The target is a density of 4.092 g/cm³, within 0.200 g/cm³, and the candidates are 13 crystals that contain oxygen. Calculations with PBE in the unnamed code are run for one of them at a time.

The mean atomic mass is already known for each candidate, as listed below.

```
candidate,structure,mean atomic mass (u)
Mg2SiSnO6,R3,29.1
Ge2Sn3O10,Cmmm,44.1
Mg3Sn2O5,Immm,39.0
MgSeO4,Cmcm,27.9
Hf3NbO8,P2/m,63.0
MgCd2SnO4,P4mm,54.0
Ca2HfRuO6,P4/mmm,45.6
Ca2TaSbO6,I4/m,47.9
NbV2O6,P-3m1,32.3
Ge3SnO8,P2/m,38.7
Hf3SnO8,P-4m2,65.2
TiNbMo2O8,C2/m,38.4
Be2AlGa3O8,Pm,27.3
```

Earlier results for crystals that contain oxygen show that those with a higher mean atomic mass mostly have a higher density, and this guides the choice.

The first candidate is Ge3SnO8, and its density comes out as 6.166 g/cm³. The result exceeds the target. Next comes Be2AlGa3O8, with a lower mean atomic mass of 27.3 u, and it gives 3.988 g/cm³. With this crystal the target of 4.092 g/cm³ is met, and the search ends after two runs.